To find which of 10 point defects in crystals that contain oxygen reaches a defect formation energy of -2.5 eV within 0.4 eV, candidates are calculated in turn with PET-OMat-S+D3(BJ) in UPET 0.3.1. For each candidate, the outward shift of the neighbours has been computed before. The following table lists these values.

<table>
<tr><th>candidate</th><th>crystal structure</th><th>defect</th><th>mean outward shift of neighbours (Å)</th></tr>
<tr><td>LiH2BrO</td><td>Cmcm</td><td>Li vacancy (2-fold site), cell of 39 atoms</td><td>0.1</td></tr>
<tr><td>Li7NbO6</td><td>R3</td><td>Li vacancy (site 2 of 3), cell of 27 atoms</td><td>0.1</td></tr>
<tr><td>HfO2</td><td>P2_1/c</td><td>O vacancy (4-fold site), cell of 23 atoms</td><td>0.0</td></tr>
<tr><td>MgZn4Cd3O8</td><td>P3m1</td><td>Mg-on-Zn antisite (site 2 of 2), cell of 32 atoms</td><td>0.0</td></tr>
<tr><td>Mg2ZnCdO4</td><td>Cm</td><td>Mg vacancy (site 2 of 2), cell of 31 atoms</td><td>0.4</td></tr>
<tr><td>BiBrO</td><td>P4/nmm</td><td>Br vacancy, cell of 23 atoms</td><td>0.0</td></tr>
<tr><td>LuTaO4</td><td>P2/c</td><td>Ta vacancy, cell of 23 atoms</td><td>0.2</td></tr>
<tr><td>HfSiGe2Sn4O16</td><td>Fmmm</td><td>Si-on-Sn antisite (site 2 of 2), cell of 24 atoms</td><td>-0.2</td></tr>
<tr><td>ZrGeO4</td><td>Cmmm</td><td>Zr-on-Ge antisite, cell of 24 atoms</td><td>0.1</td></tr>
<tr><td>La3SO3</td><td>R-3</td><td>S vacancy, cell of 27 atoms</td><td>0.0</td></tr>
</table>

Earlier results for point defects in crystals that contain oxygen show that those with a larger outward shift of the neighbours mostly have a higher defect formation energy. This trend guides the choice of the next candidate.

1. Starting with the Li vacancy in LiH2BrO, we obtain 3.5 eV.
2. Since the last result is too high, the O vacancy in HfO2 is chosen next for its smaller outward shift of the neighbours of 0.0 Å. The calculation gives 1.1 eV.
3. A straight line through the last two results puts the target at an outward shift of the neighbours of about -0.2 Å. Of the candidates left, the Si-on-Sn antisite in HfSiGe2Sn4O16 (-0.2 Å) comes nearest, and it gave -2.3 eV.

That value is close enough to the target of -2.5 eV, so this crystal is the one sought.